At what thickness of a film with (11-20) faces does MgCdSeS (P3m1) reach an electron affinity of 3.763 eV, within 0.020 eV? Calculations with MS2 in VASP 6.6.1 can answer that, as follows. Before these calculations, the structures had been relaxed with a different method, r2SCAN. Runs can be set up at 6.2, 8.3, 10.4 and 12.5 Å, but not at any setting other than these.

A first run at 6.2 Å comes out at 3.441 eV. At an end of the range, the first value was too low. There is nothing further out to try, so the search steps inward to 8.3 Å, where the value is 3.655 eV. That moved in the right direction but not far enough. Going further, to 10.4 Å, gives 3.684 eV. The last step went the right way but not far enough, so the next run is at 12.5 Å, further on. It gives 3.772 eV. That falls within the tolerance around the target, which ends the search.